**Matching a wanted elastic constant C13 within crystals of space group P3m1**

PBEsol calculations in VASP 6.6.1, one candidate at a time, are used to find which of 10 crystals of space group P3m1 has an elastic constant C13 of 85.44 GPa to within 2.00 GPa. The table lists the formation energy of each candidate, taken from earlier calculations.

<table>
<tr><th>candidate</th><th>formation energy (eV/atom)</th></tr>
<tr><td>Cd6SeS5</td><td>-0.6049</td></tr>
<tr><td>Al3Ga3AsP5</td><td>-0.4611</td></tr>
<tr><td>MgZn2CdSe4</td><td>-0.7526</td></tr>
<tr><td>AlGa2N3</td><td>-0.9185</td></tr>
<tr><td>Si11Sn</td><td>0.0655</td></tr>
<tr><td>Al2BAs2P</td><td>-0.1663</td></tr>
<tr><td>ZnHgSe2</td><td>-0.3960</td></tr>
<tr><td>SiGe4Sn</td><td>0.0557</td></tr>
<tr><td>Zn3HgSe2S2</td><td>-0.5602</td></tr>
<tr><td>Ta3NbN2</td><td>-0.9600</td></tr>
</table>

Earlier results for crystals of space group P3m1 show that those with a higher formation energy mostly have a lower elastic constant C13. This guides the choice of the next candidate.

Starting with SiGe4Sn: 30.20 GPa. Too low. ZnHgSe2, whose formation energy is -0.3960 eV/atom, is lower in formation energy and gives 38.92 GPa. Below target. Next is Cd6SeS5, with a lower formation energy of -0.6049 eV/atom: 43.38 GPa. The result is too low. Moving to a lower formation energy, AlGa2N3 at -0.9185 eV/atom gives 85.23 GPa. The result is close enough to 85.44 GPa, and the search ends with this crystal.